# Which share of Nb replaced by Mo gives NbAs (I4_1md) the lattice parameter a we want

Take NbAs (I4_1md). Which share of Nb replaced by Mo gives it a lattice parameter a of 3.441 Å, to within 0.001 Å? We'll find out by running PBEsol in GPAW 26.7.0. We can't pick any setting we like. We can run at 0, 5.56, 10 and 25 %, and only there.

First run: 10 %. Result: 3.433 Å.
That's too low. One run doesn't tell us which way to go. So we try 25 % next. It gives 3.426 Å.
Oops, further off than before. We go the other way, to 0 %. It gives 3.441 Å.
Close enough to 3.441 Å. We can stop.